**Tuning the Fermi velocity of SiSnPbC (Pmm2) by strain along [010] under uniaxial stress**

Here we look for the strain along [010] under uniaxial stress at which the Fermi velocity of SiSnPbC (Pmm2) equals 9.07 ×10⁵ m/s, within 0.03 ×10⁵ m/s, based on rev-vdW-DF2 calculations in VASP. Runs are available only at the following settings: -2, -1, 0, +1 and +2 %.

The first run, at +1 %, gives 8.67 ×10⁵ m/s. The value is below the target, and a single run cannot tell the direction. A second run at +2 % gives 8.53 ×10⁵ m/s. From a straight line through the two latest results, the target should be reached at roughly −1.9 %. At −2 %, the nearest setting available, the result is 9.05 ×10⁵ m/s. This is close enough to 9.07 ×10⁵ m/s, so no further runs are needed.